We look for a band gap of 1.74 eV, within 0.10 eV, among 11 crystals of three elements, calculating one candidate at a time with revPBE in ABINIT. Before these calculations, the structures had been relaxed with a different method, PBE.

Here are the candidates with their known mean atomic mass:

```
candidate         structure  mean atomic mass (u)
Mg3Zn2O5               R-3m                    28
Sc3GaN4                  Pm                    33
CaMg2Sb2              P-3m1                    66
Cd2SeS                  R3m                    84
Ta3W3N4                P4mm                   115
InAlN2                 P3m1                    42
HfTiO4                P-4m2                    48
AlGa2As3               P3m1                    65
HfVW                   Imma                   138
CsSnBr3    cubic perovskite                    98
Ge2SnPb                 R3m                   118
```

Earlier results for crystals of three elements show that those with a higher mean atomic mass mostly have a smaller band gap. We use this to guide the choice. The calculation for Cd2SeS, the first candidate, gives 0.69 eV. That is too low, so the next crystal should have a lower mean atomic mass: InAlN2, with 42 u. It gives 0.71 eV. This lies below the target. A crystal with a lower mean atomic mass comes next, namely Mg3Zn2O5 (28 u), and the result is 2.42 eV. Fitting a straight line to the last two points suggests a mean atomic mass of about 34 u. The candidate closest to that is Sc3GaN4 (33 u): 1.23 eV. After four runs, we stop. The results and the search rule point to a mean atomic mass between 28 u and 33 u for the wanted crystal. No candidate left untried has a value there. The nearest we found was 1.23 eV, for Sc3GaN4.